The aim is to find which of 10 films with (11-20) faces has a maximum atomic spin moment of 0.514 μB, to within 0.100 μB. The maximum atomic spin moment is calculated for one candidate at a time with PBEsol in FLEUR MaX-R8.1. Structural relaxation was carried out separately, with PBE, before these values were calculated. The density of states near the Fermi level of each candidate, known from earlier calculations, is listed below.

```
candidate         crystal structure                    film  DOS within 0.2 eV of the Fermi level (states/eV per atom)
CoPt(11-20)                    R-3m                   8.1 Å                                                       1.31
FePd(11-20)                    R-3m                   9.5 Å                                                       0.92
CuRh(11-20)                 WC type                   8.0 Å                                                       1.35
NiCu(11-20)                    R-3m                   7.5 Å                                                       1.08
CoCu(11-20)                    R-3m                   7.5 Å                                                       1.09
CoRh2(11-20)                      –  8 Å, Co at the surface                                                       1.90
CoRh(11-20)                 WC type                   9.3 Å                                                       1.32
Ni2Au5Pd3(11-20)                  –  7 Å, Ni at the surface                                                       0.94
MnCu(11-20)                    R-3m                   9.0 Å                                                       0.87
TiMnSb2(11-20)                P-3m1                   8.0 Å                                                       0.72
```

Among films with (11-20) faces, a higher density of states near the Fermi level has mostly gone with a smaller maximum atomic spin moment in earlier results. The search uses this to pick the next candidate.

The search starts with Ni2Au5Pd3(11-20), which gives 0.866 μB. The value is above the target. The next candidate has a higher density of states near the Fermi level: NiCu(11-20), at 1.08 states/eV per atom, which gives 0.540 μB. With this result the crystal sought has been found, and the search ends.